Matching a target maximum zone-centre phonon frequency without LO shift within crystals that contain bismuth

Question: which of 15 crystals that contain bismuth has a maximum zone-centre phonon frequency without LO shift of 564 cm⁻¹, within 20 cm⁻¹? The maximum zone-centre phonon frequency without LO shift is calculated with PBE in VASP 6.6.1, one candidate at a time. Below, the mean atomic mass of each candidate, known in advance.

| candidate | mean atomic mass (u) |
|---|---|
| BiSeCl (Pnma) | 107.80 |
| Al3BiAs2 (P3m1) | 73.30 |
| PdBi (NiAs type) | 157.70 |
| PtBi2 (I4/mmm) | 204.35 |
| TaSi2BiO8 (I-4m2) | 47.84 |
| Ca3BiN (Pm-3m) | 68.64 |
| NaSn2BiO6 (P4mm) | 56.54 |
| KBiO3 (R-3c) | 59.21 |
| BiF3 (Fm-3m) | 66.49 |
| NaLi6BiO6 (R-3m) | 26.40 |
| BiSbTe2Se (Cm) | 132.98 |
| LaBi (rock salt) | 173.94 |
| AlGaBiSb (Pmm2) | 106.86 |
| Li3Bi (Fm-3m) | 57.45 |
| KBiO2 (R-3m) | 70.02 |

Among crystals that contain bismuth, those whose mean atomic mass is higher have mostly shown a lower maximum zone-centre phonon frequency without LO shift in earlier results. The search uses this as a guide.

First up is KBiO2, at 383 cm⁻¹. The result is too low. Next comes NaLi6BiO6, whose mean atomic mass is lower (26.40 u). It gives 572 cm⁻¹. That matches the target of 564 cm⁻¹, so this is the crystal sought, found after two runs.